Let us find the thickness of a film with (110) faces at which Ge2N2O (Cmc2_1) reaches a band gap of 3.464 eV, to within 0.010 eV. We try settings one at a time, calculating each with GPAW at the HSE06@PBE level. The structures used here were relaxed beforehand with PBEsol. The available settings are limited to 4.9, 9.8, 14.8 and 19.7 Å.

At 9.8 Å, the first calculation gives 3.345 eV.

Too low so far. To see which way the value moves, we make a second run at 19.7 Å, which gives 3.457 eV.

That is close enough to the target of 3.464 eV, and we can stop.